Which of these 11 point defects in crystals that contain germanium reaches a substitution energy of 1.24 eV, to within 0.09 eV? To find out, we run SevenNet-0 calculations in SevenNet, one crystal after another. The table below lists the change in volume per atom of each candidate, taken from earlier calculations.

```
candidate   crystal structure                                                               defect  change in volume (%)
Si9Ge7                   P3m1                                            P-doped, cell of 48 atoms                  -0.3
Ge                   P6_3/mmc                                           Sn-doped, cell of 32 atoms                   1.6
Si3GeO8                  Pmmm                                           In-doped, cell of 48 atoms                   3.9
Ti2SiGe                  Pmmm  Al-doped, −1.2% biaxial strain in the (100) plane, cell of 32 atoms                   0.8
GeO2                 P4_2/mnm                                            F-doped, cell of 24 atoms                   2.4
Mg8SiGe3                Pm-3m                                           Bi-doped, cell of 24 atoms                   2.8
Si4GeC3                  Pmm2                                            N-doped, cell of 32 atoms                   0.6
Ni2Ge                P6_3/mmc                                           Si-doped, cell of 36 atoms                  -0.6
SnGeSiC                   R3m                                            N-doped, cell of 28 atoms                   0.1
PdPt3Si3Ge                 Pm                                           Sb-doped, cell of 32 atoms                   2.1
LiTaGeO5                 C2/c                                           Ga-doped, cell of 32 atoms                   0.8
```

For point defects in crystals that contain germanium, earlier calculations suggest that change in volume per atom and substitution energy tend to rise together. The choice of the next candidate follows this trend. To begin, we calculate Ga-doped LiTaGeO5 and obtain 0.88 eV. Too low, so we pick a candidate with a larger change in volume per atom. Sn-doped Ge has 1.6 % and gives 0.20 eV. This did not go as the rule of thumb suggested: Sn-doped Ge took us further from the target, so there is more to it than the change in volume per atom. Since we fell short, the next choice is F-doped GeO2, with a larger change in volume per atom of 2.4 %. Its result is 0.15 eV. The rule of thumb did not hold for F-doped GeO2, whose result moved away from the target. So change in volume per atom alone does not decide it. We need to go up, so we try Bi-doped Mg8SiGe3, whose change in volume per atom of 2.8 % is larger. The calculation gives 1.20 eV. This crystal meets the target within the tolerance. The search took four runs in total.